Among 10 crystals that contain boron, the aim was to find one whose effective hole mass is 1.7 mₑ, give or take 0.1 mₑ. Each candidate was calculated in turn with PBEsol, using GPAW. These calculations start from structures relaxed earlier with r2SCAN.

The candidates' band gaps, from calculations done earlier, are set out in this table:

```
candidate	band gap (eV)
SnPbB2O6 (R-3)	3.3
B2PN (P-4m2)	0.5
B3SbAsP (Imm2)	0.6
B4AsP3 (Cm)	1.0
CuBSeS (P-4)	1.7
GaBSbAs (R3m)	0.7
LiPbBO4 (I-4)	1.5
B3SbAsP (P3m1)	0.5
InBN2 (P3m1)	0.9
Al2B3Sb5 (C2)	0.7
```

Past results for crystals that contain boron show the band gap and effective hole mass rising together for the most part, with a larger band gap generally meaning a larger effective hole mass. That shaped the order of the search.

Al2B3Sb5 was calculated first and gave an effective hole mass of 0.2 mₑ.

Too low, so I moved to a crystal with a larger band gap, namely CuBSeS (1.7 eV), which gave 0.6 mₑ.

Since the result is below the target, I picked SnPbB2O6, whose band gap is larger, at 3.3 eV. It came out at 1.7 mₑ.

So this is the crystal in question, and the search ended after three runs.